## Lattice parameter c of NaCoO2 (R-3m) as a function of share of Co replaced by In

At which share of Co replaced by In does NaCoO2 (R-3m) reach a lattice parameter c of 15.972 Å, within 0.040 Å? Runs with LDA in CP2K answer this. The grid of settings is fixed at 0, 33.3, 66.7 and 100 %, so every run has to use one of these.

Run 1: 66.7 %, result 15.755 Å. The value is below target. To find the direction, a second run at 100 % gives 15.968 Å. This is within tolerance of the target, so the search ends.